Setting the band gap of Li2O (antifluorite) by shear strain between [001] and [110]

This memo tracks a search on Li2O (antifluorite). The shear strain between [001] and [110] is varied until the band gap is 4.842 eV within 0.007 eV. All runs use PBEsol in Quantum ESPRESSO 7.5. Results can be obtained only for 0, +2.25, +4.5 and +6.75 %.

First run, at 0 %: 4.892 eV. Run one was made at an extreme setting and came out too high. That leaves settings on one side only. +4.5 % is next, with a result of 4.828 eV. The target lies between the results at 0 % and +4.5 %. Next is +2.25 %, between them. It gives 4.861 eV. The search ends without a match. +2.25 % and +4.5 % are neighbours, and their results bracket 4.842 eV. Both miss the tolerance. The closest is +4.5 % at 4.828 eV. Linear interpolation puts the target near +3.5 %.